Matching a target maximum zone-centre phonon frequency without LO shift within crystals that contain antimony

The aim is to find, among 11 crystals that contain antimony, a crystal whose maximum zone-centre phonon frequency without LO shift is within 20.00 cm⁻¹ of 155.18 cm⁻¹. Each candidate is calculated in turn with MACE-MPA-0 in MACE 0.3.16. Previously calculated mean nearest-neighbour distances of the candidates are given in the table below.

```json
[
  {"candidate": "LiAgSb2O6", "structure": "R32", "mean nearest-neighbour distance (Å)": 2.056},
  {"candidate": "Sr3SbN", "structure": "Pm-3m", "mean nearest-neighbour distance (Å)": 2.820},
  {"candidate": "In2Ag4SnSb", "structure": "Pmm2", "mean nearest-neighbour distance (Å)": 2.946},
  {"candidate": "ZnSiSbP", "structure": "I2_12_12_1", "mean nearest-neighbour distance (Å)": 2.411},
  {"candidate": "CaAlCuSb2", "structure": "P3m1", "mean nearest-neighbour distance (Å)": 2.745},
  {"candidate": "Ta3Sb2", "structure": "R-3m", "mean nearest-neighbour distance (Å)": 2.850},
  {"candidate": "Al3GaIn2Sb6", "structure": "Cm", "mean nearest-neighbour distance (Å)": 2.708},
  {"candidate": "TaZn2SbAs4", "structure": "Pmm2", "mean nearest-neighbour distance (Å)": 2.516},
  {"candidate": "Zr2AlRh4Sb", "structure": "R-3m", "mean nearest-neighbour distance (Å)": 2.664},
  {"candidate": "MgSb2O6", "structure": "P-42_1m", "mean nearest-neighbour distance (Å)": 1.960},
  {"candidate": "Sr5Sb3O12", "structure": "P-1", "mean nearest-neighbour distance (Å)": 2.141}
]
```

The choice uses the trend found earlier for crystals that contain antimony: a larger mean nearest-neighbour distance mostly comes with a lower maximum zone-centre phonon frequency without LO shift.

1. We start with Sr3SbN, whose maximum zone-centre phonon frequency without LO shift comes out as 198.23 cm⁻¹.
2. The value exceeds the target, so Ta3Sb2, with a larger mean nearest-neighbour distance of 2.850 Å, comes next and gives 167.75 cm⁻¹.

This crystal matches the target of 155.18 cm⁻¹ within tolerance and is the one sought, found after two runs.